Among 14 crystals of space group I-4, I looked for one with a band gap of 3.044 eV to within 0.200 eV. The calculations were done with PBE in Quantum ESPRESSO 7.5, one candidate at a time. I should mention that the geometries were relaxed with PBEsol before these calculations were done. The table below gives the known mean atomic mass of each candidate.

| candidate | mean atomic mass (u) |
|---|---|
| MgSO4 | 20.1 |
| Al5AsP4 | 33.4 |
| VAg4O4 | 60.7 |
| GaInCu2S4 | 55.0 |
| ScNO4 | 20.5 |
| Zr2HfSnS8 | 61.3 |
| Hf2SiGeO8 | 48.8 |
| Ga5Sb4N | 85.0 |
| GaInCu2Se4 | 78.4 |
| MgCdSn2P4 | 62.3 |
| VBS4 | 31.7 |
| BNO4 | 14.8 |
| Ag2GePbS4 | 78.0 |
| ZrHfSiGeO8 | 41.5 |

For crystals of space group I-4, earlier results suggest that the mean atomic mass and the band gap mostly move in opposite directions: a higher mean atomic mass tends to mean a smaller band gap. I chose the candidates with this in mind.

1. Starting with VAg4O4, the result was 0.000 eV.
2. The result lies below the target. The next candidate was VBS4, with a lower mean atomic mass of 31.7 u, and it gave 0.559 eV.
3. Since the result is below the target, I moved to a lower mean atomic mass and took MgSO4 (20.1 u), which gave 5.670 eV.
4. A linear estimate from the last two results points to a mean atomic mass of about 26.1 u. I took ScNO4, the nearest of those left with 20.5 u, and got 2.942 eV.

That matches the target of 3.044 eV within the tolerance, so this is the crystal I was looking for. It took four runs to find it.